I search 15 crystals of space group Cm for a minimum optical phonon frequency of 60.5 cm⁻¹ ± 4.0 cm⁻¹, calculating one candidate after another with PBE+D3(BJ) in the unnamed plane-wave code. The table below lists the bulk modulus of every candidate, taken from earlier calculations.

```
candidate    bulk modulus (GPa)
In2SbBr                   15.70
Sn4Se5S3                  34.37
SiGeP2                    39.52
WMoO4                    104.72
Bi2I5Br                   10.67
GaInTeSe                  24.36
In3TeSeS                  22.98
WMoTe4                    47.84
TaSn2SeS5                 35.13
Ga2In2TeSe3               28.07
Ga2SbBr                   16.12
WMo3S8                    62.31
TaWS4                     61.73
GaIn3Se4                  27.74
SiGe5AsP5                 42.68
```

I rely on a trend from earlier results for crystals of space group Cm: those whose bulk modulus is higher mostly have a minimum optical phonon frequency that is higher.

The search begins with GaIn3Se4, with a minimum optical phonon frequency of 40.8 cm⁻¹.

Since the value falls short, I move to a higher bulk modulus and choose SiGeP2 (39.52 GPa). The result is 84.0 cm⁻¹.

Fitting a straight line to the last two results gives a bulk modulus of about 33.11 GPa. The nearest candidate left is Sn4Se5S3, at 34.37 GPa, which gives 58.7 cm⁻¹.

It matches the target of 60.5 cm⁻¹, and I stop after three runs.